How to tune the minimum direct gap of PtS2 (CdI2 type) through the shear strain between [11-20] and [0001]

We look for the shear strain between [11-20] and [0001] at which PtS2 (CdI2 type) has a minimum direct gap of 0.72 eV. A result within 0.01 eV of this counts as a match. All runs use optB86b-vdW in VASP 6.6.1. The atomic positions and cell shapes come from an earlier relaxation with HSE06+D3. It helps to know from the start that runs are possible only at 0, +2.25, +4.5 and +6.75 % and at no setting in between.

We begin at 0 %. This first run gives 0.89 eV.

A value that is too high at an extreme setting narrows the search a good deal: only the settings on one side are left. Following this, we move on to +2.25 %. The calculation gives 0.83 eV.

The last two runs define a straight line, and that line reaches the target near +6.4 %. The closest setting on offer is +6.75 %. It gives 0.72 eV.

That result lies within the tolerance, and we can stop here. The search took three runs.